For Si2GeSnO8 (Imm2), the biaxial strain in the (001) plane is sought at which the density equals 5.52 g/cm³ to within 0.01 g/cm³. The runs use rigid-ion Morse in LAMMPS. Calculations can be done at -2, -1, 0, +1 and +2 % and at no other setting.

A first calculation at -2 % yields 5.57 g/cm³. It is known that stretching a crystal usually lowers its density. With the current value too high, the search continues at 0 %, which yields 5.45 g/cm³.

The last two runs, joined by a straight line, point to about -1.2 %. At -1 %, the nearest setting available, the result is 5.52 g/cm³. This meets the target. The setting -1 % gives 5.52 g/cm³, reached in three runs.

The runs discussed so far appear in the table below, in chronological order.

| strain (%) | density (g/cm³) |
|---|---|
| -2 | 5.57 |
| 0 | 5.45 |
| -1 | 5.52 |